Take Cd4TeSeS2 (Cm). Which thickness of a film with (010) faces gives it a band gap of 2.153 eV, to within 0.040 eV? We'll find out by running r2SCAN in VASP. We can't pick any setting we like. We can run at 4.3, 6.4, 8.6 and 10.7 Å, and only there.

We start at 4.3 Å. That gives 2.666 eV. Too high at the extreme setting. So we can drop that end and look only the other way. 6.4 Å is next. The result is 2.140 eV. Close enough to 2.153 eV. We can stop.